In this example we wanted to know at which strain along [010] under uniaxial stress the minimum direct gap of ScAl2GaN4 (Pm) reached 3.06 eV, within 0.01 eV. We answered this with revTPSS calculations in VASP 6.6.1. Before these calculations, the crystal structures had been relaxed with PBEsol. We could only run calculations at 0, +0.75, +1.5 and +2.25 %, so we limited the search to these settings.

As a starting point we chose 0 %. The result was 3.17 eV. We had started at one end of the range, and the result there was already too high. Because no setting lay further out on that side, the search could only continue in the other direction. The next run used +0.75 % and returned 3.12 eV. We drew a straight line through the last two results. It crossed the target at about +1.65 %, so we ran the nearest available setting, +1.5 %, and got 3.06 eV. Since this was close enough to the target of 3.06 eV, no further runs were needed.